This section determines the pressure at which PtSn3Se2S6 (Cm) attains a volume per atom of 21.4 Å³, within 0.1 Å³, using PBE+D3(BJ) calculations carried out in VASP. Calculations are available at 0, 1, 2 and 3 GPa and at no other settings.

The search opens with a run at 2 GPa, which gives 20.9 Å³. With the current result too low, the next step follows from the fact that pressure lowers the volume per atom. That step is 0 GPa, and its value is 22.0 Å³. A linear estimate from the last two results puts the target near 1.1 GPa. The closest setting that can be used is 1 GPa, where the result is 21.4 Å³. The run at 1 GPa gives 21.4 Å³, which meets the target. In all, three runs were needed.

For reference, the table below lists every run in the sequence in which it was made.

| pressure (GPa) | volume per atom (Å³) |
|---|---|
| 2 | 20.9 |
| 0 | 22.0 |
| 1 | 21.4 |